## ZrC (rock salt): steering its mean nearest-neighbour distance with the share of Zr replaced by Ta

We look for the share of Zr replaced by Ta that gives ZrC (rock salt) a mean nearest-neighbour distance of 2.33 Å, within 0.01 Å, using PET-OMAD-S calculations in UPET. The available runs cover 0, 25, 50, 75 and 100 % and nothing in between.

The first run, at 75 %, gives 2.24 Å. That is too low, and a single run does not show which way to go, so a second run follows at 100 %. It gives 2.22 Å.

The last change was in the wrong direction. A run at 50 %, on the other side, yields 2.26 Å. Since the last step helped but fell short, the next run is at 0 %, further in the same direction. It returns 2.33 Å. The value meets the target of 2.33 Å within the tolerance. The search is complete after four runs.